**The ionisation energy of films that contain oxygen and the search for a set value**

The search covers 8 films that contain oxygen. Target: an ionisation energy of 6.504 eV, within 0.100 eV. Each run is one HSE06 calculation in the unnamed code for one candidate. The structures used here come from an earlier relaxation with PBE. From earlier calculations, the band gap of each candidate is known:

| candidate | crystal structure | film | band gap (eV) |
|---|---|---|---|
| TiO2(010) | Pbca | 4.6 Å | 5.006 |
| Sr2HfSnO6(100) | I4/m | 11.5 Å | 4.175 |
| ZnAlInO4(11-20) | R3m | 6.6 Å | 3.227 |
| Mg2TiGeO6(0001) | – | 9 Å, Ge at the surface | 5.080 |
| CuScO2(11-20) | P6_3/mmc | 8.1 Å | 3.397 |
| HfSnO4(010) | Cmmm | 13.8 Å | 3.346 |
| SiO2(110) | C222_1 | 4.4 Å | 7.236 |
| Mg3Zn2O5(001) | Immm | 15.1 Å | 2.743 |

Earlier results for films that contain oxygen show that a larger band gap mostly goes with a higher ionisation energy. This guides the choice. The search begins with ZnAlInO4(11-20), which gives 7.195 eV. This is too high. So the next crystal should have a smaller band gap. We take Mg3Zn2O5(001), with band gap 2.743 eV. It gives 6.509 eV. This crystal meets the target of 6.504 eV. The search ends after two runs.